Target: in-plane stress of Li6BrClO2 (P4/mmm) equal to 1.84 GPa, within 0.20 GPa. The biaxial strain in the (001) plane needed is found from PBEsol calculations in Quantum ESPRESSO. The available settings are limited to -2, -1, +1 and +2 %.

Run 1, at -1 %: -1.13 GPa. Result so far: too low. It is known that more stretching needs more tensile stress. Accordingly, +2 % was run next and gave 1.97 GPa. This meets the target of 1.84 GPa within the tolerance. No further runs were made.